## Finding the share of P replaced by Sb that gives GaIn3P4 (P-43m) the wanted Young's modulus

We want the share of P replaced by Sb at which GaIn3P4 (P-43m) has a Young's modulus of 65 GPa, give or take 1 GPa. I used PET-MAD-S 1.6 in UPET 0.3.1 to find it. At the moment the only settings I can compute are 25, 50, 75 and 100 %.

The first run, at 50 %, gives 68 GPa. That is too high. One run doesn't show which way to go, so I made a second one at 25 %. It gives 78 GPa. Wrong direction. At 75 %, on the other side, the result is 61 GPa. The search ends without a match. The results for 50 % and 75 % bracket 65 GPa, and there is no setting between these two. Still, neither is close enough. I would report 50 %, which gives 68 GPa and is the closer of the two. A linear estimate puts the crossing at about 61 %.